The strain along [100] under uniaxial stress at which the volume per atom of Al3Ga3AsP5 (Pmm2) reaches 22.082 Å³, within 0.010 Å³, is sought by calculations with GFN1-xTB in tblite. The available settings are limited to -1, -0.5, 0, +0.5 and +1 %.

The search is started at 0 %, where 22.028 Å³ is obtained. The value obtained so far is too low. Since stretching a crystal usually gives it more volume, +0.5 % was run next, and 22.075 Å³ was obtained. The tolerance is met, and the search is concluded after two runs.